The aim is to find the biaxial strain in the (001) plane giving ZrSO (P4/nmm) a band gap of 1.72 eV, accurate to 0.01 eV. Each run is a G0W0@PBE calculation in ABINIT. The crystal structures were relaxed beforehand with PBE. We can run calculations at -1, 0, +1 and +2 % and at no other settings.

The first run, at 0 %, gives 1.80 eV.
The value is too high, but one run alone does not tell us which way to move. A second run at −1 % gives 1.71 eV.
That is close enough to the target of 1.72 eV, and the search stops after two runs.
An interpolation between the runs puts exactly 1.72 eV at roughly −0.89 %.